Among 10 crystals that contain niobium, we look for a Young's modulus of 248.48 GPa with a tolerance of 10.00 GPa. The Young's modulus of each candidate is calculated with MACE-MPA-0 in MACE, one at a time. Before choosing, we collect what is already known. Earlier calculations provide the volume per atom for each candidate:

\begin{tabular}{lr}
\hline
candidate & volume per atom (Å³) \\
\hline
Ta3Nb4VC5N3 (Cm) & 11.207 \\
LiTaNbAgO6 (R3) & 12.040 \\
TiNb3O8 (P2/m) & 11.880 \\
HfTaNbC3 (I4mm) & 11.678 \\
Cs2NbSbO6 (Fm-3m) & 14.532 \\
KNaTaNbO6 (Pmmm) & 12.982 \\
NbGaO4 (I-4m2) & 12.707 \\
NbCrWN3 (P3m1) & 9.887 \\
NbAl5Ir2 (I4/mmm) & 15.031 \\
Hf2NbO6 (P-3m1) & 10.799 \\
\hline
\end{tabular}

The choice is guided by earlier results for crystals that contain niobium. In these, the crystals with a larger volume per atom mostly have a lower Young's modulus. First, TiNb3O8 is calculated. The result is a Young's modulus of 199.08 GPa. To raise the result, we choose a smaller volume per atom. The candidate Ta3Nb4VC5N3 (11.207 Å³) gives 245.46 GPa. This matches the target of 248.48 GPa within the tolerance, so this crystal is the one we are looking for.